Tuning the maximum gap near the Fermi level of AlInO3 (R3m) by share of O replaced by N

At which share of O replaced by N does the maximum gap near the Fermi level of AlInO3 (R3m) come to 0.78 eV? The tolerance is 0.06 eV. Runs are done with LDA in CP2K. The crystal structures were relaxed beforehand with PBE+D3(BJ). Calculations can be done for 0, 4.76, 8.33 and 16.67 % and for no other settings.

First setting 0 %. The value comes out as 1.99 eV. An extreme setting was used for the first run. The value it gave was too high. The search can only move one way from there. 4.76 % came next. It gave 1.61 eV. By a straight line through the last two results, the target lies near 15.2 %. 16.67 % is the closest setting available. It yields 0.78 eV. The value is within the tolerance. The target was 0.78 eV. Runs made: three runs.